## Adjusting strain along [110] under uniaxial stress to reach a set Fermi velocity for TeSe (P4/mmm)

This report covers a search for the strain along [110] under uniaxial stress that gives TeSe (P4/mmm) a Fermi velocity of 14.27 ×10⁵ m/s within 0.03 ×10⁵ m/s, based on PBEsol calculations in the unnamed plane-wave code. The search is confined to -2.25, -1.5, -0.75 and 0 %, since runs are possible at these settings only.

A first run at -2.25 % gives a value of 14.00 ×10⁵ m/s. Setting -1.5 % was chosen next. The first run, at the end of the available range, had given a value below the target, which leaves only settings on one side. The run with -1.5 % gives 14.25 ×10⁵ m/s. This agrees with the target within tolerance, which ends the search.